**The volume per atom across crystals that contain tin and the search for a chosen value**

Calculations with rev-vdW-DF2 in VASP 6.6.1 are used to search 11 crystals that contain tin for one whose volume per atom comes to 23.843 Å³, allowing a deviation of 0.600 Å³, with one candidate calculated at a time. The mean atomic mass of each candidate is already known and is listed in the table below.

```
candidate    structure  mean atomic mass (u)
MgGe2SnSe5        P3m1                  75.9
Zn4SnTe4Se        P4mm                  97.0
TiSiSnC           Pmm2                  51.7
Mo3SnTe6Se2         Cm                 110.8
SnSe          wurtzite                  98.8
CdSn3S4           C2/m                  74.6
MoSn2Se3S3        P3m1                  74.1
ScTaSn2O6         Pmm2                  55.9
InSnBiTe4          R3m                 136.1
SnPb2O3         P2_1/m                  96.9
HfSnS4            P3m1                  70.9
```

For crystals that contain tin, earlier results indicate that a higher mean atomic mass mostly comes with a larger volume per atom. This relation is used to direct the search. The first crystal calculated is HfSnS4, which gives 22.706 Å³. With the value too low, the next choice is MgGe2SnSe5, which has a higher mean atomic mass of 75.9 u and gives 23.673 Å³. It follows that this is the crystal being looked for, found after two runs.